At which share of Ti replaced by Ge does the volume per atom of TiO2 (P6_222) reach 17.587 Å³, within 0.200 Å³? Calculations with r2SCAN in VASP 6.6.1 should answer this. Keep in mind that runs are restricted to 0, 33.3, 66.7 and 100 %.

A first run at 0 % comes out at 19.791 Å³. Too high on the first run, at the edge of the range. Only one direction is left to search. With 66.7 %, the result is 17.688 Å³. Good enough. The search is finished.